### Picking a crystal from the crystals of three elements by its maximum atomic spin moment

I want to find which of 14 crystals of three elements has a maximum atomic spin moment of 6.96 μB, within 0.20 μB. I calculate the maximum atomic spin moment for one candidate at a time with PBE+U in VASP. Earlier calculations give the following volumes per atom for the candidates:

| candidate | volume per atom (Å³) |
|---|---|
| Eu4Ga16Rh3 (P4/mmm) | 19.58 |
| VCu8O6 (P6_3cm) | 12.80 |
| Gd2In8Pt (P4/mmm) | 24.71 |
| Li5MnF8 (Cmmm) | 10.49 |
| V2CdO5 (Pmmn) | 13.26 |
| Na2CoF4 (P2_1/c) | 15.48 |
| V2AlF9 (Cmcm) | 14.91 |
| NiSeO3 (Pnma) | 11.37 |
| MnCu3F6 (R-3) | 13.10 |
| Co2OF2 (I4/mmm) | 19.10 |
| BiFeO3 (R3c) | 12.81 |
| TiMn2O5 (Cmcm) | 11.89 |
| MgCo2O4 (spinel) | 9.68 |
| Cs3Gd2Br9 (R-3c) | 40.97 |

Among crystals of three elements, a larger volume per atom has mostly gone with a larger maximum atomic spin moment in earlier results, so I let that guide the choice. First run: V2AlF9, with a maximum atomic spin moment of 1.89 μB. That falls short, so I went to a larger volume per atom with Cs3Gd2Br9 (40.97 Å³): 6.86 μB. Good enough: this crystal meets the target, and it took two runs.